Finding a crystal with a chosen refractive index among crystals of two elements

This entry searches 11 crystals of two elements for a refractive index of 2.01. A deviation of 0.05 is accepted. Each candidate is calculated in turn with LDA in Quantum ESPRESSO 7.5. Before these calculations, all structures were relaxed with PBEsol. Each candidate has a band gap from earlier calculations. These values are collected in the table.

```
candidate    structure  band gap (eV)
ZnO          rock salt           0.91
CdF2            P6_222           3.54
LaCl3           P6_3/m           3.99
TiO2            rutile           1.81
GeC5              P3m1           0.92
SiO2            P3_221           5.60
TiO2          P4_2/nmc           2.37
ZrO2          I4_1/amd           3.86
AlP        zinc blende           1.45
BaO2            I4/mmm           2.03
BeS        zinc blende           2.88
```

This search draws on earlier results for crystals of two elements. In those, the refractive index was mostly lower when the band gap was larger. The next candidate is chosen accordingly. First, ZrO2 is calculated. It gives 2.12. The value is too high. The search moves to a larger band gap. For LaCl3, with 3.99 eV, the result is 1.99. The crystal matches the target within the tolerance. No further candidates are needed.